Which of 13 crystals of space group I-4 has an elastic constant C33 of 177 GPa (tolerance 10 GPa)? Candidates are evaluated sequentially with MACE-MPA-0 in MACE 0.3.16.

Previously calculated mean nearest-neighbour distances for all candidates are as follows.

```
candidate    mean nearest-neighbour distance (Å)
BeAg2SnSe4                                  2.40
MgZnGe2Sb4                                  2.70
ZrNbSi2O8                                   1.75
AlCdCuHgSe4                                 2.51
MgHgPb2As4                                  2.68
CdCuAgSiS4                                  2.29
SiGeSn2O8                                   1.80
ScTaGe2O8                                   1.85
LuHf2TaO8                                   2.01
GaCuBSe4                                    2.20
SiSnSe4                                     2.35
MgSi2GeN4                                   1.88
Zn4SiSnO8                                   1.86
```

Among crystals of space group I-4, previous calculations indicate that those with a larger mean nearest-neighbour distance mostly have a lower elastic constant C33, which is used to select the next candidate.

Starting with BeAg2SnSe4, the elastic constant C33 is 59 GPa.

The last value lies below the target. Moving to a smaller mean nearest-neighbour distance, MgSi2GeN4 (1.88 Å) is calculated, and 173 GPa is obtained.

As this result lies within tolerance of the target value, this crystal is the one sought.